Goal: find the strain along [010] under uniaxial stress at which ZrS3 (P2_1/m) has a mean nearest-neighbour distance of 2.3595 Å (±0.0009 Å). All runs used rVV10 in the unnamed code. Runs are only available at -3, -1.5, 0, +1.5 and +3 %.

I started at 0 % and got 2.3682 Å. The value is too high, and since stretching a crystal usually moves its atoms apart, the next run uses −1.5 %. It gives 2.3639 Å. A linear estimate from the last two runs points to about −3.0 %, so I ran the nearest setting, −3 %: 2.3599 Å. This is within the tolerance, and the search is done.